Share of Ga replaced by In needed for a given lattice parameter b in Ga3AlAs4 (Pm)

For Ga3AlAs4 (Pm), the aim is to locate the share of Ga replaced by In at which the lattice parameter b equals 4.2852 Å within 0.0100 Å. The runs below were done with PET-OMat-S in UPET 0.3.1. Calculations for this entry are available only at 0, 16.7, 50, 83.3 and 100 %.

The search begins at 16.7 %, where the result is 4.0935 Å. Since the result is too low and one run cannot indicate the direction, 50 % is tried next, with the result 4.1645 Å.

That moved toward the target without reaching it. Going further, to 83.3 %, gives 4.2417 Å. Since the target has not yet been reached, the search continues in the same direction to 100 %, where the result is 4.2831 Å. The result lies within the allowed deviation from the target, so the search ends after four runs.